## Which of the crystals of 5 elements has the wanted bulk modulus

Find which of 10 crystals of 5 elements has a bulk modulus within 5 GPa of 54 GPa. Each candidate is calculated in turn, using MACE-MPA-0+D3(BJ) in MACE. The following table lists the mean nearest-neighbour distance for each candidate, taken from earlier calculations.

| candidate | mean nearest-neighbour distance (Å) |
|---|---|
| Be2SiGeAs2P2 (P1) | 2.20 |
| Ti2SiGeN4O2 (P1) | 1.75 |
| Zn2Cd2TeSe2S (P3m1) | 2.51 |
| BaSrHfTiO6 (Pmmm) | 2.17 |
| ScAl2Ga2In3O12 (R3) | 1.96 |
| Na4Zn2GeSnO8 (P-1) | 2.10 |
| ScNbSiGeO8 (I-4m2) | 1.76 |
| Al3GaIn4Se4S4 (Pm) | 2.48 |
| Bi2Sb6Te6SeS5 (Pm) | 2.88 |
| Li4Cd2SiGeO8 (C2) | 1.83 |

In earlier results for crystals of 5 elements, the mean nearest-neighbour distance and bulk modulus mostly move in opposite directions, a larger mean nearest-neighbour distance going with a lower bulk modulus. This shapes the choice.

1. The first candidate is ScNbSiGeO8. Its bulk modulus comes out at 206 GPa.
2. Since the value exceeds the target, we choose a larger mean nearest-neighbour distance: Zn2Cd2TeSe2S (2.51 Å), which gives 51 GPa.

This is the crystal we were looking for, so the search ends here.